The aim here is to find the share of Cd replaced by Hg at which the lattice parameter a of ZnCd5Te3Se3 (Cm) comes to 16.536 Å, within 0.004 Å. Each step is an r2SCAN calculation run in VASP. Calculations are available only at 0, 20, 60, 80 and 100 %, so the answer has to be one of these settings.

The first run, at 80 %, gives 16.567 Å. This is too high, and a single run does not tell us which way to move, so a second run is made at 60 %. It gives 16.548 Å. The last step went the right way but not far enough, so we move on to 20 %. It gives 16.528 Å. So the search ends without a match. Between 20 % and 60 % the result passes through 16.536 Å, but neither setting lands within the tolerance. The nearer is 20 % (16.528 Å). Interpolating linearly, the target would be met at about 36 %.

All of the calculations mentioned so far appear below, listed in the order in which they were run.

```
share replaced (%)   a (Å)
80                  16.567
60                  16.548
20                  16.528
```